## Finding the pressure that gives Sr2TiSnO6 (Fm-3m) a set mean nearest-neighbour distance

We sought the pressure at which the mean nearest-neighbour distance of Sr2TiSnO6 (Fm-3m) reached 2.075 Å to within 0.003 Å, using PBEsol calculations in VASP. Only the settings 0, 5, 10 and 15 GPa were accessible to the calculations.

A first run at 0 GPa gave 2.126 Å. The result so far was too high. It is known that pressure usually brings the atoms closer together, so 10 GPa was chosen next and gave 2.090 Å. From a straight line through the last two points, the target lay at about 14.2 GPa. The run at 15 GPa, the nearest setting, gave 2.074 Å. That result lay close enough to the target of 2.075 Å, so no further runs were made.